Dependence of the lattice parameter a of YSc5N6 (C2/m) on the share of Sc replaced by Al

Calculations with r2SCAN, performed in VASP 6.6.1, are used to find the share of Sc replaced by Al at which YSc5N6 (C2/m) has a lattice parameter a of 16.30 Å, allowing a deviation of 0.07 Å. Calculations are available only at the settings 0, 20, 60, 80 and 100 %.

The first run, at 80 %, gives 15.91 Å. Since the result is too low and its dependence on the setting is not yet known, a second calculation is made at 20 %, giving 16.65 Å. A straight line fitted to the previous two runs crosses the target at about 48 %. The next calculation uses the closest available setting, 60 %, and yields 16.34 Å. That result is within the tolerance, and the search is complete after three runs.